Among 15 crystals of three elements, we look for one with a transverse speed of sound of 1.2 km/s within 0.1 km/s. MACE-MPA-0 calculations in MACE handle one candidate after the other.

Earlier calculations supply these values of the volume per atom for the candidates:

\begin{tabular}{lr}
\hline
candidate & volume per atom (Å³) \\
\hline
HfTiC2 (P4/nmm) & 11.555 \\
RbNaO2 (Pmmn) & 18.371 \\
TiAl4Mo (Amm2) & 15.388 \\
NbAl6Mo (Cmmm) & 15.094 \\
VGaC2 (R3m) & 12.049 \\
GePb3C2 (Cm) & 22.673 \\
WTeO6 (P4/mmm) & 14.207 \\
TiAl3N4 (Pm) & 11.038 \\
Mg4ZnSe5 (C2/m) & 20.536 \\
VInSe4 (P2\_1/c) & 22.392 \\
MgMn5Ir2 (Amm2) & 13.496 \\
LuScO3 (P-3m1) & 11.937 \\
Hg3Sb2P4 (P-43m) & 26.597 \\
TiTaN2 (R-3m) & 10.099 \\
FeNi3Pd2 (P4mm) & 12.734 \\
\hline
\end{tabular}

In earlier results, crystals of three elements whose volume per atom is larger mostly show a transverse speed of sound that is lower. The choice of candidates relies on this.

The search begins with MgMn5Ir2, which gives 2.2 km/s.

The result exceeds the target. We pick RbNaO2, with a larger volume per atom of 18.371 Å³, and obtain 2.0 km/s.

Too high, so we choose GePb3C2, whose volume per atom is larger at 22.673 Å³. Its result is 1.4 km/s.

That is too high, so the next candidate has a larger volume per atom: Hg3Sb2P4, at 26.597 Å³. It gives 1.2 km/s.

With this result inside the tolerance, the search is complete.